## Tuning the Fermi velocity of FeNiTe2 (P-3m1) by adjusting the biaxial strain in the (11-20) plane

The question here is at which biaxial strain in the (11-20) plane the Fermi velocity of FeNiTe2 (P-3m1) reaches 3.021 ×10⁵ m/s, within 0.010 ×10⁵ m/s. We answer it with PBE calculations in GPAW. The crystal structures used here had been relaxed beforehand with PBEsol. The calculations are restricted to the following settings: -3.6, -2.4, -1.2 and 0 %.

At -3.6 %, the starting point, the result is 3.219 ×10⁵ m/s. With the first run at the extreme setting and its value too high, there is no room to move outward. The search proceeds with -2.4 % and obtains 3.149 ×10⁵ m/s. Drawing a straight line through the two most recent points gives roughly -0.2 % for the target. The closest setting we can use is 0 %, and it yields 3.017 ×10⁵ m/s. This is within the tolerance, and the search ends with three runs in total.